# Screening of point defects in crystals that contain zirconium for a prescribed maximum gap near the Fermi level

Among 13 point defects in crystals that contain zirconium, one with a maximum gap near the Fermi level of 4.03 eV within 0.10 eV is searched for. Each candidate is calculated in turn with PBE using Quantum ESPRESSO 7.5. The change in volume per atom of each candidate is known from earlier calculations and is listed below.

```
candidate   crystal structure                      defect  change in volume (%)
ZrSiO4                 I4_1/a  Ta-doped, cell of 24 atoms                -1.269
Zr2TiGeO8                Pmmm                    16.7% La                 3.142
Zr2HfSiO8                Cmmm  Nb-doped, cell of 48 atoms                -0.354
ZrSiC2                   P3m1                    8.33% Nb                -0.593
BaZrO3       cubic perovskite  Fe-doped, cell of 40 atoms                -2.017
Zr3HfO8                  Immm   V-doped, cell of 24 atoms                -2.808
ZrO2                 P4_2/nmc  La-doped, cell of 24 atoms                 4.883
Ba2SrZr3O9              P-3m1  Cs-doped, cell of 30 atoms                 0.900
Zr3GeO8                 I-42m                     16.7% V                -1.701
ZrHf2TiO8                Pmm2   F-doped, cell of 24 atoms                 1.207
SrZrO3                   Pnma                      25% Na                -0.297
Ba2ZrHfO6               Fm-3m                       25% V                -1.750
BaZr2PbO6                Pmm2                     16.7% F                 1.765
```

The choice is guided by a trend seen in earlier results for point defects in crystals that contain zirconium: the change in volume per atom and the maximum gap near the Fermi level mostly rise together.

1. For SrZrO3 with 25% Na, the first candidate, the maximum gap near the Fermi level comes out as 3.75 eV.
2. This is too low, so a crystal with a larger change in volume per atom is taken next: Cs-doped Ba2SrZr3O9, with 0.900 %. It gives 3.29 eV.
3. Contrary to the rule of thumb, Cs-doped Ba2SrZr3O9 lies further from the target, which shows that the change in volume per atom alone does not decide. The search goes on. Since the value is too low, Zr2TiGeO8 with 16.7% La is calculated next for its larger change in volume per atom of 3.142 %. The result is 1.75 eV.
4. The value for Zr2TiGeO8 with 16.7% La departs from the target despite the rule of thumb, indicating that the change in volume per atom is not decisive by itself. The search proceeds. Since the value is too low, La-doped ZrO2 is calculated next for its larger change in volume per atom of 4.883 %. The result is 4.03 eV.

The search among the crystals ends here, since this one fulfils the condition.